Sought is the biaxial strain in the (0001) plane at which AlBPN (P-6m2) has a volume per atom of 14.32 Å³ (within 0.06 Å³). Calculations with PBE+D3(BJ) in Quantum ESPRESSO are used for this. The runs are restricted to -2, -1, 0, +1 and +2 %.

At -2 %, a value of 13.47 Å³ is found in the first run. It is known that stretching a crystal usually gives it more volume. With the current value too low, the search was therefore moved to -1 %, which gave 13.76 Å³. About +0.9 % is obtained as a linear estimate from the last two runs. +1 % is the nearest setting available, and 14.32 Å³ is found there. With this, the target of 14.32 Å³ is met within the tolerance, and the search is ended.